Which biaxial strain in the (001) plane gives Mg3BN3 (P4/mmm) the wanted reflectance at 589 nm

At which biaxial strain in the (001) plane does Mg3BN3 (P4/mmm) have a reflectance at 589 nm of 13.37 %, within 0.05 %? The calculations below, done with r2SCAN in VASP 6.6.1, answer this. The available settings for runs are -2, -1, 0, +1 and +2 %, and no others.

Run one, at 0 %: 13.75 %.

The value is too high. With only one run the direction is unknown, so I tried +1 %, which gives 14.04 %.

The last two runs give a linear estimate of about -1.3 %. The next run is at -1 %, the nearest setting, and gives 13.55 %.

Drawing a straight line through the last two results puts the target near -1.7 %. I ran the nearest setting, -2 %, and got 13.40 %.

The result is within the tolerance. The search is finished after four runs.